Calculations with r2SCAN in VASP 6.6.1 are used to find the biaxial strain in the (0001) plane at which Zr3HfC3N (R3m) attains a density of 8.12 g/cm³, to within 0.01 g/cm³. Runs can be carried out at 0, +0.8, +1.6 and +2.4 %, and at no other setting.

The search begins at 0 %, where the result is 8.21 g/cm³. Physical reasoning fixes the next step. The present value is too high, and stretching a crystal usually lowers its density, so the search continues with +1.6 %, giving 8.02 g/cm³.

A linear estimate from the last two results places the target near +0.76 %. The closest setting available, +0.8 %, yields 8.12 g/cm³. The target of 8.12 g/cm³ is thereby met within the tolerance, and the search ends after three runs.